Here the strain along [11-20] under uniaxial stress is varied until the calculated uniaxial stress of MoS2 (P6_3/mmc) lies within 0.20 GPa of 1.82 GPa. All runs use GFN1-xTB in tblite. The available settings are -1.5, -0.75, +0.75 and +1.5 %, and runs at any other setting are not possible.

A first calculation at -1.5 % yields -2.13 GPa. It is known that more stretching needs more tensile stress. With the value so far too low, the workflow continues on the side this indicates and calculates -0.75 %, which yields -1.02 GPa.

From the last two points, a linear estimate places the target at roughly +1.17 %. The run at +1.5 %, the closest setting on offer, returns 1.92 GPa. Since the result falls inside the tolerance, the search is complete after three runs.